The pressure giving BaAl2SnO6 (P4/mmm) a volume per atom of 10.425 Å³ (within 0.040 Å³) is sought. Each run uses PET-OMAD-S in UPET. Runs are available only at 0, 4, 8, 12 and 16 GPa.

Initial setting 0 GPa, result 10.682 Å³. 4 GPa was chosen next because pressure lowers the volume per atom and the value so far is too high. It gives 10.450 Å³. That meets the tolerance. No further runs needed.